# Biaxial strain in its plane as a control on the mean nearest-neighbour distance of WSeS (single layer)

Using GFN1-xTB in tblite, we look for the biaxial strain in its plane that brings the mean nearest-neighbour distance of WSeS (single layer) to 2.450 Å, allowing a tolerance of 0.001 Å. No settings other than -1, -0.5, 0, +0.5 and +1 % were considered in the runs.

At 0 %, the initial run returns 2.453 Å. The current value is too high, and the physics offers a clear guide here: stretching a crystal usually moves its atoms apart. Following this, the search turns to -0.5 %, where the value is 2.450 Å. This meets the target of 2.450 Å within the tolerance, which concludes the search after two runs.